I searched for the pressure at which the calculated change in volume per atom of FeSi (P2_13) equals -5.260 % within 0.200 %. All runs used LDA in GPAW 26.7.0. I could run the calculations only at the following settings: 4, 8, 12 and 16 GPa.

At 12 GPa, the first calculation yielded -4.188 %. The value was too high. Since one run alone does not indicate the direction, a second run followed at 16 GPa, giving -5.387 %.

The result meets the target of -5.260 % within the tolerance, which ended the search after two runs. An interpolation between the runs places the exact value of -5.260 % at about 15.58 GPa.